A search of crystals of four elements for a specified band gap

The task was to identify which of 11 crystals of four elements has a band gap of 2.05 eV within 0.10 eV. The band gap was computed successively for individual candidates with r2SCAN in VASP. The crystal structures had previously been relaxed with PBE. The following table gives the known mean atomic mass of each candidate.

```
candidate	mean atomic mass (u)
AlGaCu2O4 (P2/m)	35.97
LuYBiAs (R3m)	136.94
Zr2HfCN2 (P3m1)	66.83
Sc3AlGa2N6 (P3m1)	32.11
AlNiCuPt (F-43m)	86.08
ScTaGe2Pb2 (C2)	130.93
HfNb4C2N3 (R-3m)	61.62
Zr2SiGeO8 (Cmmm)	34.26
LuScGa2O6 (P-3m1)	45.54
Hf2VAlO8 (I-4)	46.91
TiSi2SnO8 (Pmmm)	29.23
```

For crystals of four elements, earlier results indicate that the band gap is mostly smaller where the mean atomic mass is higher. The search made use of this relation. The search started with AlGaCu2O4, whose band gap comes out as 1.60 eV. As the result falls short of the target, we turned to a crystal with a lower mean atomic mass, namely TiSi2SnO8 (29.23 u), which yields 2.01 eV. This crystal thus satisfies the target of 2.05 eV within the tolerance and is the one sought.